At which biaxial strain in the (0001) plane does the mean nearest-neighbour distance of GaInSeS (R3m) reach 2.499 Å, within 0.002 Å? This question is answered by calculations with PBE+D3(BJ) in VASP. The setup permits calculations at -1.6, -0.8, 0, +0.8 and +1.6 %, and no other values can be chosen.

The run at 0 % serves as a starting point and gives 2.507 Å. Because the current value is too high and stretching a crystal usually moves its atoms apart, the setting is moved accordingly. The run at -1.6 % gives 2.491 Å. The last two runs suggest, by a linear estimate, a setting of about -0.80 %. The closest one available is -0.8 %, and it yields 2.499 Å. The result falls within the tolerance, and the search stops after three runs.